The question was which of 11 crystals that contain potassium has a band gap of 5.1 eV, within 0.2 eV. We calculated the band gap for one candidate at a time with PW91 in FLEUR. All calculations started from structures that had been relaxed with PBE. The table below gives the known mean atomic mass of each candidate.

\begin{tabular}{lr}
\hline
candidate & mean atomic mass (u) \\
\hline
KF (rock salt) & 29 \\
KCl (rock salt) & 37 \\
KNbSe2 (P6\_3/mmc) & 72 \\
KBr (rock salt) & 60 \\
K2AgBi (Cmcm) & 99 \\
K4AgAuBi2 (C2/m) & 110 \\
K2TaNbO6 (P4/mmm) & 45 \\
KI (rock salt) & 83 \\
KNaInHg (P4/nmm) & 94 \\
KSbS2 (R-3m) & 56 \\
KGeAsCl2 (P-6m2) & 52 \\
\hline
\end{tabular}

The choice followed earlier results for crystals that contain potassium, in which a higher mean atomic mass was mostly accompanied by a smaller band gap.

The first candidate was KF, and its band gap came out as 6.0 eV.

The value was above the target. We moved to a higher mean atomic mass and took KCl (37 u), which gave 5.1 eV.

It was within the tolerance, so this crystal was the one sought and the search stopped.